The aim was to find the strain along [110] under uniaxial stress that brings the transverse strain of Zn2GaAgSe4 (I-42m) to 0.789 %, within 0.080 %. The calculations used PBEsol in the unnamed code. No setting other than -2.4, -1.2, +1.2 and +2.4 % is accessible to the calculations.

We started at +1.2 % and obtained −0.398 %. So far the result is too low. It is known that a crystal that is stretched in one direction usually shrinks across it. The search therefore moves to −1.2 %. There the value is 0.396 %. Drawing a straight line through the last two results gives about −2.4 % for the target. The closest setting available, −2.4 %, gave 0.790 %. This meets the tolerance. In total, the search required three runs.

The following table summarizes every run in the sequence in which it was carried out.

```
strain (%)  transverse strain (%)
1.2                        −0.398
−1.2                        0.396
−2.4                        0.790
```